### Tuning the volume per atom of Ca3HfTiO7 (I4mm) through the pressure

At which pressure does the volume per atom of Ca3HfTiO7 (I4mm) reach 12.28 Å³, within 0.05 Å³? We answer this with calculations using PBEsol in VASP. The calculations can be done only at 0, 4, 8, 12 and 16 GPa.

The first setting tried is 0 GPa. It yields 12.86 Å³. The last result was too high. The next step follows from the fact that pressure lowers the volume per atom. We therefore try 4 GPa. The run gives 12.55 Å³. A straight line through the last two runs reaches the target at about 7.5 GPa. The nearest available setting is 8 GPa. It gives 12.27 Å³. The target of 12.28 Å³ is met at 8 GPa, with 12.27 Å³. In total we made three runs.